## BaMo3Te3 (P6_3/m): setting the mean nearest-neighbour distance by means of thickness of a film with (0001) faces

Calculations with PBEsol in the unnamed code are carried out at several settings of thickness of a film with (0001) faces in order to determine where the mean nearest-neighbour distance of BaMo3Te3 (P6_3/m) reaches 2.767 Å, within 0.004 Å. Calculations are available only at the following settings: 4.6, 6.8, 9.1 and 11.4 Å.

A first calculation is carried out at 11.4 Å. It gives 2.792 Å.

At the extreme setting used first, the computed value is too high. The remaining settings lie on a single side, and 6.8 Å is taken next. It gives 2.765 Å.

This result is within the tolerance, and the search ends after two runs.